In this example, runs with PBEsol in the unnamed plane-wave code are made at different settings of biaxial strain in the (111) plane until the minimum optical phonon frequency of CaO (rock salt) lies within 2 cm⁻¹ of 254 cm⁻¹. Calculations are available only at the following settings: -1.6, -0.8, +0.8 and +1.6 %.

We begin at +0.8 %, which yields 264 cm⁻¹. The target is lower than this. A second run, at -1.6 %, is needed to see in which direction to proceed, and it gives 288 cm⁻¹. The last two results, joined by a straight line, meet the target at about +1.80 %. At +1.6 %, the available setting closest to this, the result is 255 cm⁻¹. The target is reached within the tolerance after three runs, and the search ends here.